## Selecting a crystal by Debye temperature among crystals that contain scandium

Question: which of the 11 crystals that contain scandium has a Debye temperature of 459.32 K, within 10.00 K? The Debye temperature is calculated with r2SCAN in the unnamed plane-wave code, one candidate at a time.

Earlier calculations give the following values of volume per atom for the candidates.

```json
[
  {"candidate": "YSc3O6", "structure": "Pmn2_1", "volume per atom (Å³)": 11.1},
  {"candidate": "ScAuGe", "structure": "half-Heusler", "volume per atom (Å³)": 20.2},
  {"candidate": "Sc2AlIn3N6", "structure": "Cm", "volume per atom (Å³)": 14.2},
  {"candidate": "ScPtSb", "structure": "half-Heusler", "volume per atom (Å³)": 21.4},
  {"candidate": "YScO3", "structure": "Pnma", "volume per atom (Å³)": 12.2},
  {"candidate": "NaScZn4P4", "structure": "P2/m", "volume per atom (Å³)": 17.7},
  {"candidate": "LaSc2S4Br", "structure": "P4/mmm", "volume per atom (Å³)": 29.5},
  {"candidate": "YSc2InAs4", "structure": "I4/mmm", "volume per atom (Å³)": 22.5},
  {"candidate": "ScCo", "structure": "CsCl type", "volume per atom (Å³)": 14.9},
  {"candidate": "ScSe", "structure": "NiAs type", "volume per atom (Å³)": 20.6},
  {"candidate": "ScAl2InN4", "structure": "P4/mmm", "volume per atom (Å³)": 10.4}
]
```

The choice is guided by earlier results for crystals that contain scandium, in which those with a larger volume per atom mostly have a lower Debye temperature.

First candidate: LaSc2S4Br, with a Debye temperature of 253.85 K. Below the target, so the choice moves to a smaller volume per atom. YSc2InAs4 (22.5 Å³) gives 345.74 K. A straight line through the last two results puts the target at a volume per atom of about 13.8 Å³. Nearest among those left: Sc2AlIn3N6 (14.2 Å³), which gives 452.79 K. The result matches the target 459.32 K, so this is the crystal looked for. The search stops after three runs.